This memo tracks a search over 11 crystals of four elements. Target band gap: 7.543 eV, within 0.100 eV. Runs use HSEsol in VASP 6.6.1, one crystal at a time. All geometries come from a prior relaxation with r2SCAN.

For every candidate, the mean atomic mass is known in advance. It is given below.

| candidate | structure | mean atomic mass (u) |
|---|---|---|
| LaZnAuAs2 | P3m1 | 110.2 |
| ZrTi2Pb3O9 | Pmm2 | 63.5 |
| K3Mg2CdF9 | P-3m1 | 30.0 |
| ZrHf2VO8 | Cmmm | 52.3 |
| TaFePb2O6 | Pmm2 | 74.7 |
| ZnCd2Hg3Te6 | P1 | 138.1 |
| ZnIn2SnN4 | Pm | 58.7 |
| ZrHf3Si3Ge | Pm | 97.9 |
| Hf2InPt2Sb | I-42d | 164.0 |
| TiSnPb2O6 | Fm-3m | 67.7 |
| Cs3SnPb2I9 | P-3m1 | 138.3 |

Earlier results on crystals of four elements are used here. In that group, the band gap is mostly smaller where the mean atomic mass is higher. Run 1 is Hf2InPt2Sb. The band gap comes out at 1.182 eV. Below target. Next candidate: ZrHf2VO8, whose mean atomic mass is lower at 52.3 u. Result: 2.518 eV. The value falls short. A crystal with a lower mean atomic mass should help. K3Mg2CdF9, at 30.0 u, gives 7.515 eV. Result accepted: K3Mg2CdF9, with 7.515 eV. Total: three runs.